The band gap of Ba2ScNbO6 (Amm2) is calculated at several values of biaxial strain in the (010) plane with HSE06 in Quantum ESPRESSO, until it reaches 2.37 eV to within 0.02 eV. Before these calculations, the structures had been relaxed using PBEsol. Runs can be carried out at -4.5, -3, -1.5 and 0 %, and nowhere in between.

A first run at 0 % yields 2.64 eV. With the first result too high at an end of the range, only one side of the settings was left to try. Setting -1.5 % came next and yielded 2.52 eV.

On a linear estimate from the two latest runs, the target lies near -3.4 %. The nearest setting is -3 %, giving 2.36 eV. This meets the target within the tolerance, so the search is complete after three runs.